A crystal with an elastic constant C12 of 118 GPa, to within 4 GPa, is to be found among 14 crystals of space group R3m. Each candidate is calculated in turn with PET-OMAD-S in UPET. Earlier calculations provide the formation energy of every candidate. The values are shown below.

```
candidate    formation energy (eV/atom)
AlGa3InAs5                      −0.2940
Si3Ge11                          0.0086
AlGa4P4N                        −0.3922
HfTaC                           −0.6381
Be2Cd2HgTe5                     −0.2349
Pb4TeSeS2                       −0.4894
Al2In2Sb3P                      −0.1079
HgCdSe2                         −0.3800
YSc2GaN4                        −1.5054
ScCdPS                          −0.8338
Hf2TiMoN4                       −1.5087
Zr3HfC3N                        −1.2538
Ge2SnPb                          0.1587
Zn3Cd3HgSe7                     −0.5345
```

For crystals of space group R3m, earlier results indicate that the elastic constant C12 mostly falls as the formation energy rises. Candidates were therefore chosen on this basis.

1. The search begins with AlGa3InAs5, which gives 39 GPa.
2. A crystal with a lower formation energy is required, as the last value is too low. Zr3HfC3N, whose formation energy is −1.2538 eV/atom, yields 116 GPa.

The target 118 GPa is thereby met, so this crystal was taken as the one looked for.